At which pressure does the isotopically pure lattice thermal conductivity at 300 K of Al2O3 (R-3c) come to 39 W/(m K), within 1 W/(m K)? This question is addressed by PET-OMAD-S+D3(BJ) calculations performed with UPET. No settings other than 0, 2, 4 and 6 GPa were included in the calculations.

The search begins at 2 GPa, where the value is 42 W/(m K). As the result lies above the target and the direction of change is not yet known, a second calculation is carried out at 6 GPa. It gives 47 W/(m K). A linear estimate based on the last two runs places the target near −0.4 GPa. The closest setting available is 0 GPa, which yields 39 W/(m K). As this matches 39 W/(m K) within the tolerance, the procedure is complete after three runs.

For reference, the complete set of runs is given below in order of execution.

| pressure (GPa) | lattice thermal conductivity at 300 K, single isotopes (W/(m K)) |
|---|---|
| 2 | 42 |
| 6 | 47 |
| 0 | 39 |